## Finding the biaxial strain in the (0001) plane that gives CdTe (wurtzite) a chosen density

This section determines the biaxial strain in the (0001) plane that brings the density of CdTe (wurtzite) to 5.629 g/cm³ within 0.008 g/cm³. The calculations use r2SCAN+rVV10 in VASP. Our calculations admit no settings other than -0.8, 0, +0.8 and +1.6 %.

We start the search at -0.8 %, which gives 5.791 g/cm³.

The value so far is too high. Since stretching a crystal usually lowers its density, the next run moves to 0 %, which gives 5.735 g/cm³.

A straight line through the two latest runs meets the target near +1.51 %. The closest setting on offer is +1.6 %. It returns 5.628 g/cm³.

With this value inside the tolerance, the search stops. It takes three runs in all.